To establish the strain along [010] under uniaxial stress at which the volume per atom of Ta2O5 (Cmmm) equaled 14.284 Å³ to within 0.006 Å³, a series of SevenNet-l3i5 calculations was run in SevenNet 0.13.0. Only the settings 0, +0.8, +1.6 and +2.4 % were available for the calculations.

At 0 %, the initial run resulted in 14.153 Å³. It is known that stretching a crystal usually gives it more volume. As the current value was too low, +0.8 % was tried next and yielded 14.197 Å³.

A straight line through the last two runs reached the target at about +2.38 %. The nearest available setting, +2.4 %, gave 14.281 Å³. At +2.4 %, the 14.281 Å³ obtained met the target. The search required three runs.